## Dependence of the maximum zone-centre phonon frequency without LO shift of KCdSb (P4/nmm) on biaxial strain in the (001) plane

For KCdSb (P4/nmm), the biaxial strain in the (001) plane is varied until the maximum zone-centre phonon frequency without LO shift is within 0.50 cm⁻¹ of 152.54 cm⁻¹. All runs use r2SCAN in VASP 6.6.1. Calculations are available only at -3, -2, -1 and 0 %.

At 0 %, the first calculation yields 146.06 cm⁻¹. After the first run, at a boundary setting, the value fell short of the target. The search continues on the one remaining side with -2 %, which yields 152.72 cm⁻¹. This value meets the target within the tolerance, and the search is finished after two runs. Interpolation between runs places exactly 152.54 cm⁻¹ at about -1.95 %.